A band gap of 2.43 eV, within 0.10 eV, is to be found among 12 crystals of space group Cm. Calculations with G0W0@PBE in VASP 6.6.1 are carried out for one candidate at a time. The geometries had been obtained in advance by relaxation with PBEsol.

Values of the mean atomic mass, known beforehand for every candidate, are collected in the following table.

| candidate | mean atomic mass (u) |
|---|---|
| MgZn3O4 | 35.6 |
| Na3Cu5O4 | 37.6 |
| MgZnO2 | 30.4 |
| AlGaIn2As4 | 78.3 |
| Al4As3P | 45.5 |
| Ga2InBN4 | 40.1 |
| AlGa5As2P4 | 54.1 |
| Al2GaSbP2 | 51.2 |
| AlGa5N6 | 38.3 |
| ZrHfTi2O8 | 41.1 |
| NaAsSe2 | 64.0 |
| Ga3InO6 | 42.0 |

In earlier results for crystals of space group Cm, the band gap mostly falls as the mean atomic mass rises, a higher mean atomic mass going with a smaller band gap. This trend guides the selection. The search begins with MgZnO2, and its band gap is found to be 3.73 eV. Since the value exceeds the target, a candidate with a higher mean atomic mass is chosen, namely Al4As3P (45.5 u). The calculation yields 2.38 eV. Since this value lies within the tolerance, the crystal is identified as the one that was sought, two runs having been made in all.